Target mean nearest-neighbour distance among crystals that contain silicon

The search covers 14 crystals that contain silicon, with a target mean nearest-neighbour distance of 2.286 Å and a tolerance of 0.030 Å. The mean nearest-neighbour distance of one candidate at a time is calculated with MACE-MPA-0 in MACE 0.3.16. The candidates and their known mean atomic mass are as follows.

```
candidate              mean atomic mass (u)
ZnInSiN3 (Cc)                            42
Pd3PtSi4 (R3)                            78
Y2SiGeO7 (Pm)                            36
CoSi (rock salt)                         44
TiNi4Si3 (R3)                            46
HfSi3PbO9 (P-6c2)                        44
Si3SnC2 (Cmc2_1)                         38
Co3RhSi4 (R3)                            49
ZrCoNi5Si6 (Cmm2)                        47
Mo3Si4Ge2 (Fmm2)                         61
TiSiO4 (Cc)                              23
CoNiSi2 (Pmc2_1)                         43
WSi2 (Fddd)                              80
HfCoSi (half-Heusler)                    89
```

Among crystals that contain silicon, those with a higher mean atomic mass have mostly had a larger mean nearest-neighbour distance in earlier results, and the search uses this as a guide. The search starts with ZnInSiN3, which gives 1.863 Å. This is below the target, so the next candidate has a higher mean atomic mass: Pd3PtSi4, with a mean atomic mass of 78 u. It gives 2.490 Å. Drawing a straight line through the two latest results gives a mean atomic mass of roughly 66 u. Among the candidates left, Mo3Si4Ge2 (61 u) is closest and gives 2.604 Å. For Mo3Si4Ge2, the result departed from the target, in contrast to the expected trend. This shows that the mean atomic mass alone does not decide the result. The search continues. Since the value exceeds the target, a crystal with a lower mean atomic mass is chosen next. This is CoNiSi2, at 43 u, which gives 2.282 Å. CoNiSi2 meets the target with 2.282 Å, after four runs.